The question is at which share of Pd replaced by Ni the Young's modulus of CuPd2Sn (Pmmm) equals 133.17 GPa, to within 3.00 GPa. It is answered by MACE-MPA-0 calculations carried out in MACE 0.3.16. Runs are available only at the following settings: 25, 62.5, 87.5 and 100 %.

Run 1, at 100 %: 162.80 GPa.

First run: boundary setting, value too high. Consequently only one direction is open. The next run, with 62.5 %, returns 137.98 GPa.

The target has not yet been reached in the direction of the last step, so the setting is moved further, to 25 %. Result: 124.64 GPa.

Since the target of 133.17 GPa lies between the results for the adjacent settings 25 % and 62.5 %, and neither is within the tolerance, the search stops here. Best result: 62.5 %, with 137.98 GPa. The straight line joining both results crosses the target at roughly 49 %.